## Biaxial strain in the (010) plane as a control on the volume per atom of PbAs2S4 (Pnma)

Our target is a volume per atom of 23.5 Å³ for PbAs2S4 (Pnma), within 0.1 Å³. We vary the biaxial strain in the (010) plane and calculate each setting with PET-OMat-S in UPET. Runs are available at -0.75, 0, +0.75 and +1.5 % and at no other setting, so the answer must be one of these.

At 0 %, our first run yields 23.9 Å³. The value so far is too high. Since stretching a crystal usually gives it more volume, we move to -0.75 %, which gives 23.5 Å³. This result meets the target within the tolerance, and the search ends.